# Search for a specified minimum direct gap in crystals that contain carbon

The aim is to find, among 9 crystals that contain carbon, one whose minimum direct gap equals 0.54 eV within 0.07 eV. Candidates are calculated one at a time with r2SCAN, using GPAW.

The table below gives the known mean atomic mass for every candidate.

| candidate | structure | mean atomic mass (u) |
|---|---|---|
| CaCd2C3N6 | C2/m | 32.08 |
| HfSnC2 | P-4m2 | 80.31 |
| RbCdHCO3 | P-6m2 | 36.98 |
| NaSeCN | R3m | 31.99 |
| K2PdC2 | P-3m1 | 41.73 |
| HfSi2C3 | Cmc2_1 | 45.12 |
| ZrGeC2 | R3m | 46.97 |
| Al4SeC2S | I-4 | 30.37 |
| NiCO3 | R-3c | 23.74 |

Among crystals that contain carbon, a higher mean atomic mass mostly goes with a smaller minimum direct gap, according to earlier results. The search uses this trend.

For NiCO3, the first candidate, the minimum direct gap comes out as 2.99 eV. The value is too high. We therefore turn to HfSi2C3, whose mean atomic mass is higher at 45.12 u, and obtain 0.55 eV. With a result matching 0.54 eV, this crystal is the one sought, identified after two runs.